At which pressure does the lattice parameter a of GePb4C3 (P-4m2) come to 3.876 Å, give or take 0.007 Å? We answer this with PET-OMat-S runs in UPET. The available settings are limited to 0, 2, 4 and 6 GPa, and the answer must be sought among these.

We started at 0 GPa and got 3.892 Å. With the value too high and knowing that pressure usually shortens the lattice parameters, we step over to 4 GPa. That run gives 3.824 Å.

Target is somewhere between 0 GPa and 4 GPa. A run at 2 GPa, between the two, gives 3.856 Å. So the available settings skip over the target: 0 GPa and 2 GPa are adjacent, their results straddle 3.876 Å, and both are outside the tolerance. Closest is 0 GPa at 3.892 Å. Linear interpolation between them suggests about 0.9 GPa.